Target: lattice parameter c of Si5Ge6Pb (P3m1) equal to 19.87 Å ± 0.01 Å, varying the pressure. Method: HSE06, run in the unnamed code. Only the settings 0, 0.5, 1 and 1.5 GPa can be computed.

A first calculation at 1 GPa returns 19.83 Å. Present result: too low. Relevant relation: pressure usually shortens the lattice parameters. Next setting: 0.5 GPa. Result at 0.5 GPa: 19.87 Å. With this result the target of 19.87 Å is reached within the tolerance, and the search stops.